Among 9 films with (111) faces, one with an electron affinity of 3.798 eV within 0.090 eV is sought. LDA calculations in CP2K, one candidate at a time. The band gap of the candidates, from earlier calculations:

```
candidate	crystal structure	film	band gap (eV)
CaCl2(111)	fluorite	7.6 Å	5.0
Mg2C(111)	antifluorite	15.7 Å	1.1
Si(111)	diamond	18.8 Å, H-capped	0.8
Ca3Br2F4(111)	–	9 Å, Br at the surface	4.3
Na2Te(111)	antifluorite	16.4 Å	2.1
Ca3Cl2F4(111)	–	9 Å, Cl at the surface	5.5
Ag2O(111)	Pn-3m	5.4 Å	0.7
Ge(111)	diamond	6.6 Å, H-capped	0.9
CaF2(111)	–	9 Å, F at the surface	6.8
```

The search is guided by earlier results for films with (111) faces: where the band gap is larger, the electron affinity is mostly smaller.

Starting with Mg2C(111): electron affinity 1.728 eV. Below the target, so a smaller band gap is tried next. Ag2O(111), at 0.7 eV, gives 5.035 eV. Linear estimate for band gap: about 0.8 eV. Next Si(111), the nearest remaining at 0.8 eV: 3.861 eV. This crystal is the one looked for, and the search ends here.